SrRu2O6 (P-31m): setting the strain normal to the plane by changing the biaxial strain in the (10-10) plane

For SrRu2O6 (P-31m), the biaxial strain in the (10-10) plane is changed until the strain normal to the plane is 1.21 %, within 0.20 %. All runs are done with PBEsol in the unnamed plane-wave code. Only the values -1.6, -0.8, +0.8 and +1.6 % can be sampled in the calculations.

The search begins at -0.8 %, which gives 0.77 %. The value is too low at this point. We moved to -1.6 %, since a crystal that is stretched in a plane usually gets thinner across it. The new value is 1.53 %. The search stops here with no result within the tolerance. The neighbouring settings -1.6 % and -0.8 % bracket the target of 1.21 %. The closer one is -1.6 %, at 1.53 %. A linear estimate between them puts the target at about -1.26 %.